Aim of these runs: find the biaxial strain in its plane at which the mean nearest-neighbour distance of Sn2TeS (single layer) comes to 2.7309 Å within 0.0010 Å. Method: PBE, program: VASP. My calculations are restricted to 0, +1, +2 and +4 %, so the answer has to come from those runs.

First run at 0 %: 2.7385 Å. Result of the first run too high, and that run used the extreme setting at its end of the range. So I can only move one way. +1 % gives 2.7311 Å. Close enough to 2.7309 Å. I stop the search after two runs.